Screening crystals of the NiAs type that contain sulfur by Fermi velocity

The target is a Fermi velocity of 6.570 ×10⁵ m/s, with a tolerance of 0.100 ×10⁵ m/s. There are 8 crystals of the NiAs type that contain sulfur to choose from. Each Fermi velocity comes from a PBEsol calculation in GPAW 26.7.0.

For every candidate, the mean atomic mass is already available. The list follows.

| candidate | mean atomic mass (u) |
|---|---|
| SnS | 75 |
| CoS | 45 |
| LuS | 104 |
| YS | 60 |
| InS | 73 |
| VS | 42 |
| ScS | 39 |
| MoS | 64 |

Earlier results for crystals of the NiAs type that contain sulfur show a trend. Those with a higher mean atomic mass mostly have a higher Fermi velocity. This trend guides the choice of candidates.

For VS, the first candidate, the Fermi velocity is 3.684 ×10⁵ m/s.

The result is below the target. The next candidate should have a higher mean atomic mass. That is SnS, at 75 u, which gives 6.582 ×10⁵ m/s.

This matches the target of 6.570 ×10⁵ m/s within the tolerance. The search ends with this crystal.